Locating a target density of states near the Fermi level within crystals that contain niobium

Target: density of states near the Fermi level of 0.212 states/eV per atom, tolerance 0.020 states/eV per atom. Candidates: 12 crystals that contain niobium. Method: TPSS. Program: VASP. Calculations are made one candidate at a time. Atomic positions and cell parameters were taken from a preceding PBEsol relaxation.

The following table gives the mean atomic mass of every candidate, which is available in advance.

```
candidate    structure  mean atomic mass (u)
Sr2TiNbO6       P4/mmm                 41.20
TaNbC2             R3m                 74.47
BaSrZrNbO6       F-43m                 50.51
Sr2ZrNbO6       P4/mmm                 45.54
NbAl3           I4/mmm                 43.46
ZrNbPb2O6        Fm-3m                 69.45
Ta3Nb3Sn2         Pmm2                132.37
NbCrP8              C2                 39.27
TaNb3N4           P3m1                 64.46
NbAgP2            R-3m                 65.68
Ta2Nb2Si3Ge         Pm                 88.07
TaNbW2            Pmmm                160.38
```

Among crystals that contain niobium, a higher mean atomic mass has mostly gone with a higher density of states near the Fermi level in earlier results. The next candidate is chosen on this basis. The first candidate is NbAgP2. Its density of states near the Fermi level is 0.363 states/eV per atom. Above target. Selecting a lower mean atomic mass: NbAl3, mean atomic mass 43.46 u, result 0.130 states/eV per atom. Assuming a linear relation between the last two points gives 51.28 u. The remaining candidate closest to this in mean atomic mass is BaSrZrNbO6 (50.51 u). Its value is 0.205 states/eV per atom. This is the crystal that was looked for. No further candidates are examined.